At which share of Ga replaced by Al does Ga2O3 (C2/m) have a volume per atom of 10.24 Å³, within 0.05 Å³? The calculations below, done with MACE-MPA-0+D3(BJ) in MACE, answer this. The available settings for runs are 0, 25, 50, 75 and 100 %, and no others.

Starting at 0 % gives 10.72 Å³. With the first run at the limit of the range giving a value that was too high, every remaining setting lies on one side of it. Next in line was 50 %, which gave 10.21 Å³. That is close enough to 10.24 Å³, so no further runs are needed.